The work function of VClO (single layer) is to be brought to 5.571 eV, within 0.010 eV. The required biaxial strain in its plane is found by runs with WC, done in Quantum ESPRESSO 7.5. A separate method, r2SCAN, was used earlier to relax the structures. Available settings: 0, +1.2, +2.4 and +4.8 %. No other settings can be run.

The first run is made at 0 %. It gives 5.287 eV.
Too low a value was returned by the first run. That run had been made at an extreme setting. For this reason the remaining candidates all lie on one side, and +2.4 % is taken next. The result is 5.416 eV.
The last two runs are joined by a straight line. It meets the target at about +5.3 %. At +4.8 %, the nearest setting, 5.573 eV is found.
The result is close enough to 5.571 eV, and the search is complete.